**The mean nearest-neighbour distance of crystals of space group P-4m2: looking for a match**

Which of 10 crystals of space group P-4m2 has a mean nearest-neighbour distance of 2.581 Å, within 0.030 Å? The mean nearest-neighbour distance is calculated with optB88-vdW in SIESTA, one candidate at a time. The mean atomic mass is already known for each candidate and is listed in the following table.

\begin{tabular}{lr}
\hline
candidate & mean atomic mass (u) \\
\hline
Zn2SeS & 60.4 \\
Ga2SbAs & 84.0 \\
GaInAs2 & 83.6 \\
MgHgI4 & 122.1 \\
InAlN2 & 42.5 \\
ZrHf3O8 & 62.9 \\
In2AsP & 83.9 \\
Mn3SnO & 59.9 \\
CdCoSe2 & 82.3 \\
NbAlO4 & 30.6 \\
\hline
\end{tabular}

In crystals of space group P-4m2, as earlier calculations show, a higher mean atomic mass mostly coincides with a larger mean nearest-neighbour distance. The search takes this tendency as its guide.

Beginning with NbAlO4, the mean nearest-neighbour distance is found to be 1.921 Å. Too low, then. Moving to a higher mean atomic mass leads to GaInAs2 (83.6 u), for which the calculation returns 2.564 Å. This crystal is therefore the one sought, and the search ends here.